**Tuning the mean nearest-neighbour distance of TiAlIrRu (P4mm) by pressure**

At which pressure does the mean nearest-neighbour distance of TiAlIrRu (P4mm) reach 2.5763 Å, within 0.0020 Å? Calculations with PBEsol in Quantum ESPRESSO answer the question. Calculations are available only at 0, 3, 6 and 9 GPa.

A first run at 0 GPa yields 2.5986 Å.

So far the value is too high. It is known that pressure usually brings the atoms closer together, and this points to 3 GPa as the next setting. The calculation there gives 2.5878 Å.

By a linear estimate from the last two runs, the target lies at about 6.2 GPa. The closest setting that can be used is 6 GPa, and it gives 2.5774 Å.

That is close enough to the target of 2.5763 Å, and the search stops here.